It was to be found at which biaxial strain in the (0001) plane the volume per atom of VN (NiAs type) comes to 8.38 Å³, within 0.01 Å³. For this, calculations were run with PBEsol in VASP. No runs can be made at settings other than -1, -0.5, 0, +0.5 and +1 %.

The first run, at 0 %, gave 8.31 Å³. Because the result so far was too low and stretching a crystal usually gives it more volume, +0.5 % was chosen next. It gave 8.38 Å³. With this result the target of 8.38 Å³ is reached within the tolerance, and the search was ended after two runs.